# Searching crystals of four elements for a target effective electron mass

This search goes through 12 crystals of four elements one at a time, calculating the effective electron mass with PBE in FLEUR, until one reaches 0.38 mₑ within 0.01 mₑ. Relaxation of the structures had been done with PBEsol ahead of these runs. For each candidate, the band gap from earlier calculations is as follows:

| candidate | band gap (eV) |
|---|---|
| Zn2Al3InO8 (R-3m) | 2.9 |
| K2Ag2TeSe (P4mm) | 0.6 |
| HfSnPb2O6 (P4/mmm) | 2.5 |
| ScGaInN3 (P3m1) | 1.6 |
| Ba2TaBiO6 (R-3) | 2.6 |
| SrAlGeH (P3m1) | 0.6 |
| Ga3InCd2O8 (R-3m) | 1.4 |
| NaMgCuTe2 (P-4m2) | 1.1 |
| Sr2H2BrCl (P4mm) | 3.8 |
| LuScAl2O6 (P-3m1) | 4.0 |
| Y2Al3In3N8 (R-3m) | 1.5 |
| SrHf2PbO6 (Fm-3m) | 3.2 |

For crystals of four elements, earlier results show that a larger band gap mostly goes with a larger effective electron mass. The choice of candidate follows this.

Starting with Ga3InCd2O8, we obtain 0.19 mₑ. Since the value falls short, we chose SrHf2PbO6, with a larger band gap of 3.2 eV, and obtained 0.37 mₑ. This is the crystal sought, so the search ends here.